### Finding a target work function among films with (010) faces that contain germanium

We look for a crystal with a work function of 4.729 eV within 0.020 eV among 10 films with (010) faces that contain germanium. Each candidate gets its own PBEsol calculation in VASP.

Earlier calculations supply the mean nearest-neighbour distance for all candidates. We list them in the table below.

```
candidate       crystal structure                     film  mean nearest-neighbour distance (Å)
Ti5Si2Ge8(010)                  –  11 Å, Si at the surface                                 2.59
TiNiGe(010)                  Pnma                    3.7 Å                                 2.36
Pt2SiGe(010)                    –  12 Å, Ge at the surface                                 2.41
W3Si4Ge2(010)                Fmm2                    6.9 Å                                 2.54
VWSi3Ge(010)                 Amm2                    4.5 Å                                 2.49
PdIrGe2(010)               Pmc2_1                   18.6 Å                                 2.46
NiGe(010)                    Pnma                    3.5 Å                                 2.36
Si4GeC(010)                  Imm2                    5.4 Å                                 2.14
TiNbGe2(010)                 Cmmm                    4.7 Å                                 2.61
W3Si5Ge(010)                   Cm                    4.6 Å                                 2.51
```

Earlier results on films with (010) faces that contain germanium guide the search. In that group, crystals whose mean nearest-neighbour distance is larger mostly have a smaller work function.

1. First we compute PdIrGe2(010) and find a work function of 4.461 eV.
2. The result falls short of the target. Next comes NiGe(010), whose mean nearest-neighbour distance is smaller at 2.36 Å, and it yields 4.914 eV.
3. A linear estimate from the last two results suggests a mean nearest-neighbour distance of roughly 2.40 Å. The closest remaining candidate is Pt2SiGe(010) (2.41 Å), which yields 4.724 eV.

With this the target 4.729 eV is reached, and this crystal is our answer. The search uses three runs.